Tuning the ionisation energy of GaSe (P-6m2) by number of layers

Which number of layers gives GaSe (P-6m2) an ionisation energy of 5.30 eV, within 0.03 eV? Runs with PBE+D3(BJ) in GPAW settle it. Calculations can be done at 1, 2, 3 and 4 layers and at no other setting.

A run at 2 layers yields 5.46 eV. That is too high, and one run does not show which way to go. A second run at 3 layers gives 5.31 eV. The result lies within the tolerance, so no further run is needed.